Question: which of 10 crystals with the zinc-blende structure reaches an elastic constant C12 of 32.2 GPa, within 4.0 GPa? I compute candidates one by one using PET-MAD-S 1.6 in UPET.

Earlier calculations give the mean nearest-neighbour distance of each candidate:

| candidate | mean nearest-neighbour distance (Å) |
|---|---|
| HfC | 2.176 |
| ZnS | 2.334 |
| CdTe | 2.838 |
| PbS | 2.861 |
| InAs | 2.643 |
| AgTe | 2.709 |
| CdS | 2.545 |
| MgO | 1.977 |
| MoC | 2.027 |
| HgS | 2.571 |

I rely on a trend from earlier results for crystals with the zinc-blende structure: those whose mean nearest-neighbour distance is larger mostly have an elastic constant C12 that is lower.

My first run is for HgS. The elastic constant C12 is 50.0 GPa. That is too high, so I turn to a crystal with a larger mean nearest-neighbour distance: InAs, at 2.643 Å. It gives 45.5 GPa. The linear estimate from the last two runs is a mean nearest-neighbour distance near 2.856 Å. The closest remaining candidate is PbS, at 2.861 Å. It gives 35.9 GPa. This crystal meets the target, which ends the search after three runs.